The question is which of 10 point defects in crystals that contain tin has a change in volume per atom of 0.528 %, within 0.100 %. We calculate the change in volume per atom with r2SCAN+D3(BJ) in VASP 6.6.1, one candidate at a time.

The table below lists the distance to the site's neighbours of each candidate, taken from earlier calculations.

| candidate | crystal structure | defect | mean distance to neighbours (Å) |
|---|---|---|---|
| HfSnSe3S | P3m1 | Cl-doped, cell of 24 atoms | 2.78 |
| SnO | P4/nmm | Bi-doped, cell of 32 atoms | 2.25 |
| CuAu2Sn3 | P6_3/mmc | 25% Ga | 2.78 |
| ZrSnSe3S | P3m1 | Sb-doped, cell of 24 atoms | 2.74 |
| SnSe2 | CdI2 type | Cl-doped, cell of 27 atoms | 2.82 |
| PtSnSe2S2 | P2/m | Rh-doped, cell of 24 atoms | 2.46 |
| HfSnSeS3 | P3m1 | Br-doped, cell of 24 atoms | 2.78 |
| Sn4TeSe4S3 | P3m1 | 11.1% As | 2.70 |
| SnTeS | P3m1 | 8.33% Ga | 2.85 |
| ZrSnTe4 | P-3m1 | Al-doped, cell of 24 atoms | 2.80 |

We let earlier results guide the search. For point defects in crystals that contain tin, those with a larger distance to the site's neighbours have mostly shown a larger change in volume per atom.

For the first candidate, Al-doped ZrSnTe4, the result is -1.991 %.

That is too low, so the next candidate should have a larger distance to the site's neighbours. We chose SnTeS with 8.33% Ga, whose distance to the site's neighbours is 2.85 Å, and it gives 1.100 %.

Drawing a straight line through the last two results, we expect the target at a distance to the site's neighbours of roughly 2.84 Å. Cl-doped SnSe2, with 2.82 Å, is the nearest remaining candidate and gives 0.575 %.

This is within the tolerance, so this crystal is the one sought.